### A survey of crystals that contain boron for a prescribed effective hole mass

The search covers 10 crystals that contain boron, of which one with an effective hole mass of 0.347 mₑ, to within 0.010 mₑ, is required. Each candidate is calculated individually with r2SCAN+rVV10 in VASP. The structures used here are those obtained from a previous relaxation with PBEsol.

The table below lists the band gap of each candidate, taken from earlier calculations.

| candidate | band gap (eV) |
|---|---|
| B4P3N (Cm) | 0.5 |
| YSc3B2N6 (Cm) | 2.4 |
| B4PN3 (Cm) | 1.5 |
| B2PN (Cm) | 1.3 |
| ScBN2 (Pmn2_1) | 1.1 |
| GaInB2N4 (P3m1) | 0.8 |
| InBN2 (Pmn2_1) | 1.4 |
| BP (wurtzite) | 1.1 |
| Al2GaBAs4 (P-42m) | 0.7 |
| BN (wurtzite) | 5.7 |

Earlier results for crystals that contain boron show that those with a larger band gap mostly have a larger effective hole mass, and this guides the choice of candidates.

1. The first calculation, for YSc3B2N6, gives an effective hole mass of 1.496 mₑ.
2. Since the value exceeds the target, the next candidate should have a smaller band gap. The choice falls on B4P3N (0.5 eV), which gives 0.344 mₑ.

This crystal thus satisfies the criterion, and the search ends here.